The task is to find the share of P replaced by Sb at which Ga2BP3 (Cc) has a volume per atom of 22.924 Å³, give or take 0.400 Å³. We use PET-MAD-S 1.6 in UPET and try one setting after another. Only 0, 33.3, 50, 83.3 and 100 % are available as settings for the runs, and any answer must be chosen from among them.

We begin with a first run at 0 %, which gives 16.889 Å³. Since the first run sat at the edge of the available settings and its value was too low, all remaining candidates lie on one side. Of these, 50 % comes next, and it gives 20.335 Å³. Using a straight line through the last two points, we estimate that the target lies at about 88 %. The run at 83.3 %, the nearest available setting, yields 23.152 Å³. That result is close enough to the target, 22.924 Å³, and the search ends after three runs.